MgCo3O4 (P2/m): setting the density by varying the strain along [010] under uniaxial stress

The question is at which strain along [010] under uniaxial stress the density of MgCo3O4 (P2/m) reaches 6.254 g/cm³, within 0.005 g/cm³. This is answered by calculations with PBEsol in the unnamed plane-wave code. Runs can only be performed at the following settings: -3.6, -2.4, -1.2 and 0 %.

The initial run was done at 0 % and yields 6.154 g/cm³. The value so far is too low. Since stretching a crystal usually lowers its density, the next run uses -2.4 %, which gives 6.221 g/cm³. A straight line through the last two runs reaches the target at about -3.6 %. The nearest available setting is -3.6 %, which gives 6.257 g/cm³. That lies within the tolerance, and no further runs were needed.